### The strain along [010] under uniaxial stress required for a set uniaxial stress in W4TeSe4S3 (Cm)

Problem: find the strain along [010] under uniaxial stress for which the uniaxial stress of W4TeSe4S3 (Cm) equals -2.665 GPa within a tolerance of 0.300 GPa. Calculations use rev-vdW-DF2 in VASP 6.6.1. Consider only -1.6, -0.8, +0.8 and +1.6 %, since runs at any other setting are not possible here.

Start with +1.6 %. The result is 2.840 GPa. With the value too high, the next setting is chosen on the side indicated by the fact that more stretching needs more tensile stress. This is +0.8 %, and the result is 1.470 GPa. Drawing a straight line through the last two results puts the target near -1.61 %. The closest setting available is -1.6 %. It gives -3.260 GPa. The target is bracketed by -1.6 % and +0.8 %. At -0.8 %, inside this interval, the calculation gives -1.575 GPa. The search ends without a setting that meets the target -2.665 GPa. The results for the neighbouring settings -1.6 % and -0.8 % bracket it, yet both lie outside the tolerance. Setting -1.6 % comes closest, with -3.260 GPa. By linear interpolation, the target would be reached at about -1.32 %.